## Exercise: setting the maximum zone-centre phonon frequency without LO shift of GeBi2Te4 (single layer) by changing the biaxial strain in its plane

Using PBEsol in the unnamed plane-wave code, we search for the biaxial strain in its plane at which the maximum zone-centre phonon frequency without LO shift of GeBi2Te4 (single layer) equals 145.1 cm⁻¹ within 0.6 cm⁻¹. Keep in mind that runs exist for 0, +1, +2 and +3 % only.

The calculation at 0 % comes out at 156.5 cm⁻¹. With +1 %, the next run gives 152.7 cm⁻¹. This is the only direction left, because the first run used the last setting at one end of the range and its value was too high. From a straight line through the last two points, the target should lie near +3.0 %. The closest setting we can use is +3 %, and there the result is 144.9 cm⁻¹. The result is within the tolerance, and the search is finished after three runs.